## Finding the biaxial strain in the (0001) plane that gives V2GaC (P6_3/mmc) its target mean nearest-neighbour distance

For V2GaC (P6_3/mmc), we are looking for the biaxial strain in the (0001) plane that gives a mean nearest-neighbour distance of 2.1550 Å within 0.0009 Å. Each run is an HSE12 calculation in the unnamed plane-wave code. The available settings are -1, 0, +1 and +2 %, and nothing in between can be run.

The first run, at 0 %, gives 2.1605 Å. So far the result is too high. Since stretching a crystal usually moves its atoms apart, we moved to -1 % next, and that gave 2.1545 Å. That is within the tolerance, so the search ends here after two runs. An interpolation between the runs puts the setting for exactly 2.1550 Å at about -0.92 %.